# Finding the biaxial strain in the (11-20) plane that gives GaSe (P-6m2) a target in-plane stress

We look for the biaxial strain in the (11-20) plane that brings the in-plane stress of GaSe (P-6m2) to -1.37 GPa, allowing a deviation of 0.10 GPa. Each run uses rev-vdW-DF2 in VASP 6.6.1. Only the settings -2, -1, +1 and +2 % are available for the runs, so the answer has to be one of these.

The first run, at -1 %, gives -0.68 GPa.

It is known that more stretching needs more tensile stress. Since the value so far is too high, this points the search toward -2 %, and that setting gives -1.37 GPa. No more runs are needed, since this result is within the tolerance of the target.